A target minimum direct gap of 2.59 eV for AlAs (zinc blende), within 0.01 eV, is approached by varying the biaxial strain in the (001) plane, with each run computed using HSE06@PBE in GPAW. The geometries used here were obtained from an earlier relaxation with PBE. Runs could be performed at -1, -0.5, 0, +0.5 and +1 % only.

The search is started at -0.5 %, where 2.57 eV is obtained. Since the value is too low and its dependence on the setting is not yet known, a run at +0.5 % is added, giving 2.46 eV. As the value moved away from the target, the search is turned around, and the next run at -1 % yields 2.59 eV. This result is within the tolerance, so the search was concluded.